Calculations with PBEsol, run in GPAW, are used to find the pressure at which KClO4 (F-43m) has a lattice parameter a of 7.41 Å to within 0.04 Å. The available settings are limited to 0, 1.5, 3 and 4.5 GPa.

The search starts at 0 GPa, which gives 7.50 Å. Current value: too high. As pressure usually shortens the lattice parameters, the search turns to 3 GPa, which returns 7.19 Å. By a linear estimate the target lies at about 0.9 GPa. The nearest setting is 1.5 GPa, and it returns 7.31 Å. Neither 0 GPa nor 1.5 GPa, adjacent among the available settings, lands within the tolerance of the target value, though 7.41 Å lies between their results. Closest: 0 GPa, giving 7.50 Å. Interpolating linearly gives roughly 0.7 GPa.

For reference, the runs are tabulated here in the sequence in which they were made.

| pressure (GPa) | a (Å) |
|---|---|
| 0 | 7.50 |
| 3 | 7.19 |
| 1.5 | 7.31 |